This section searches 13 crystals of three elements for an effective hole mass of 3.375 mₑ, with a tolerance of 0.070 mₑ. We compute the effective hole mass of one candidate after another with PBEsol in SIESTA 5.4.2.

The following table gives, for every candidate, the band gap known from earlier calculations.

```
candidate,structure,band gap (eV)
Al7GaN8,P3m1,3.62
Al6InN7,R-3m,2.90
ZrSi3O8,P2/m,1.21
YAgSe2,P2_12_12_1,1.02
KZnSb,P-6m2,0.60
Si3SnO8,R3m,2.99
Ga3InP4,P3m1,0.83
GaCuS2,I-42d,1.02
MgWN2,P6_3/mmc,0.98
Li4HgP2,R-3m,0.51
ZrGeO4,P2_1/c,2.28
Zr3HfO8,Cm,4.34
Na6I5Cl,C2/m,3.64
```

Among crystals of three elements, a larger band gap mostly goes with a larger effective hole mass, as earlier results show. The search uses this relation to choose its candidates. The first candidate is MgWN2, and its effective hole mass comes out as 0.359 mₑ. Since the result falls short of the target, the next candidate has a larger band gap. We take Na6I5Cl (3.64 eV) and find 0.842 mₑ. The value lies below the target. We therefore choose Zr3HfO8, with a larger band gap of 4.34 eV, and obtain 3.382 mₑ. The result meets the target of 3.375 mₑ, so this crystal is the one sought.